Among 12 crystals that contain phosphorus, we searched for one with a band gap of 1.58 eV to within 0.20 eV. Each candidate was calculated in turn with PBE as implemented in CP2K. Before these calculations, the structures were relaxed with PBEsol, which is a different method.

For all candidates, the mean atomic mass is known in advance, as listed below.

```
candidate         mean atomic mass (u)
Ga2AsP (P-4m2)                   61.34
BaNbMnP2 (I-4m2)                 69.42
AlGa4P5 (R3m)                    46.07
Al2GaAsP2 (Imm2)                 43.43
Al2BP3 (I-4m2)                   26.28
Al4As3PO16 (I-4)                 25.82
Ga2B2PN3 (Amm2)                  29.26
LaPO4 (I4_1/amd)                 38.98
MnCrSbP (P3m1)                   64.92
TaGaP (P-62m)                    93.88
MoP (P6_3/mmc)                   63.46
In4PN3 (P-43m)                   66.53
```

Earlier results for crystals that contain phosphorus show that those with a higher mean atomic mass mostly have a smaller band gap. This trend guides the choice of candidates.

The first candidate was Al4As3PO16, with a band gap of 4.40 eV. Since the value was above the target, we chose a crystal with a higher mean atomic mass. The choice was Ga2AsP, at 61.34 u, which gave 1.06 eV. With the result below the target, we turned to AlGa4P5, whose mean atomic mass of 46.07 u is lower. It yielded 1.61 eV. It is therefore the crystal that was looked for. The search required three runs.